## A target minimum direct gap for ZnSe (zinc blende): search over the biaxial strain in the (001) plane

The minimum direct gap of ZnSe (zinc blende) is to be brought to 1.088 eV, within 0.010 eV. The required biaxial strain in the (001) plane is found by runs with PBE, done in GPAW. The runs are limited to -1.5, -0.75, 0, +0.75 and +1.5 %.

A first run at +0.75 % gives 1.112 eV. The value is too high. Which way to go cannot be told from one run. A second run at 0 % gives 1.174 eV.

The last step went the wrong way. So the next run is made on the other side, at +1.5 %. It gives 1.051 eV. No setting meets the tolerance. The target of 1.088 eV lies between the results of +0.75 % and +1.5 %, which are neighbours among the available settings. Neither result is close enough. The nearest is obtained with +0.75 %, at 1.112 eV. A straight line between the two results reaches the target at about +1.05 %.